At which biaxial strain in the (001) plane does the density of La2Sb (I4/mmm) come to 6.789 g/cm³, within 0.020 g/cm³? We answer this with PBEsol calculations in VASP 6.6.1. Runs are available at 0, +1.2, +2.4 and +3.6 % and at no other setting.

Our first run uses 0 % and returns 7.049 g/cm³. It is known that stretching a crystal usually lowers its density. As the present result is too high, the search continues with +1.2 % and finds 6.934 g/cm³. The last two runs define a straight line that hits the target at about +2.7 %. We calculate at the nearest available setting, +2.4 %, which gives 6.827 g/cm³. Still short of the target, we push on in the same direction to +3.6 %, which gives 6.729 g/cm³. No available setting meets the tolerance. The neighbouring settings +2.4 % and +3.6 % bracket the target of 6.789 g/cm³, yet both miss it. Of the two, +2.4 % comes closest at 6.827 g/cm³. Linear interpolation places the target at about +2.9 %.

The table below lists every run described above, in the order we carry them out.

| strain (%) | density (g/cm³) |
|---|---|
| 0 | 7.049 |
| 1.2 | 6.934 |
| 2.4 | 6.827 |
| 3.6 | 6.729 |